We seek a crystal among 14 crystals of three elements with a mean nearest-neighbour distance of 2.50 Å, within 0.02 Å. The mean nearest-neighbour distance is computed for one candidate at a time. The calculations use r2SCAN in GPAW 26.7.0. The table below lists the known mean atomic mass of each candidate.

| candidate | structure | mean atomic mass (u) |
|---|---|---|
| TiPbS3 | cubic perovskite | 70 |
| LaAl3Ag2 | P6/mmm | 73 |
| ZnCd4O5 | I4/m | 60 |
| RbS3Cl | R3m | 43 |
| Au2PdPt | P-6m2 | 174 |
| Li2InPd | F-43m | 59 |
| Zn2SeS | P-6m2 | 60 |
| LiTaSe2 | P6_3/mmc | 86 |
| Al6Cu2Rh | C2/m | 44 |
| Pb2TeSe | Pm | 155 |
| VW3Si8 | Immm | 69 |
| BaMoS4 | I4_1/a | 60 |
| TaVC2 | P-6m2 | 64 |
| ZnPbS2 | P4/mmm | 84 |

For crystals of three elements, mean atomic masses and mean nearest-neighbour distances mostly rise together in earlier results. So a higher mean atomic mass points to a larger mean nearest-neighbour distance. The choice follows this rule.

The first candidate is TiPbS3. Its mean nearest-neighbour distance comes out as 2.58 Å. Too high. The next candidate needs a lower mean atomic mass. We take Li2InPd, at 59 u. The result is 2.76 Å. This result of Li2InPd runs against the guide. So the mean atomic mass is not the only thing that counts. We go on with the search. With the result too high, RbS3Cl follows, having a lower mean atomic mass of 43 u. It gives 2.49 Å. This crystal fits. The search is complete after three runs.